This search covers 13 crystals of three elements. It looks for a maximum zone-centre phonon frequency without LO shift of 264 cm⁻¹, within 20 cm⁻¹. Each run is a GFN1-xTB calculation in tblite 0.8.0 for a single candidate.

The following table gives the bulk modulus of the candidates. These values come from earlier calculations.

| candidate | bulk modulus (GPa) |
|---|---|
| B6As5N (P31m) | 180.92 |
| Ga5SbAs4 (Cm) | 55.72 |
| Co3PdSi4 (R3) | 162.95 |
| Si7SnC8 (Pm) | 198.08 |
| Al3Ga2As5 (R3m) | 62.84 |
| Al5AsP4 (I-4) | 69.58 |
| Si5Ge2Pb (R3m) | 62.47 |
| Ti4MoN3 (P6_3/mmc) | 189.39 |
| Al5As2P3 (C2) | 69.18 |
| Al2AsP (Pm) | 68.87 |
| Cu2HgBr4 (I-42m) | 15.17 |
| GaInAs2 (P3m1) | 57.88 |
| Al5AsP4 (I-4m2) | 69.12 |

Among crystals of three elements, a higher bulk modulus mostly goes with a higher maximum zone-centre phonon frequency without LO shift. Earlier results show this. The search uses it as a guide.

The search starts with Al2AsP. The calculated maximum zone-centre phonon frequency without LO shift is 411 cm⁻¹. The value lies above the target. So the next candidate should have a lower bulk modulus. Cu2HgBr4 is chosen, at 15.17 GPa. Its result is 182 cm⁻¹. The target should lie near a bulk modulus of 34.40 GPa, by a straight line through the last two results. Ga5SbAs4 has 55.72 GPa, the nearest value left. The calculation gives 226 cm⁻¹. The value lies below the target. So the next candidate should have a higher bulk modulus. Al3Ga2As5 is chosen, at 62.84 GPa. Its result is 359 cm⁻¹. Too high. The next pick is GaInAs2, whose bulk modulus is lower, at 57.88 GPa. It gives 254 cm⁻¹. Its value meets the target of 264 cm⁻¹ within the tolerance. The search stops with this crystal.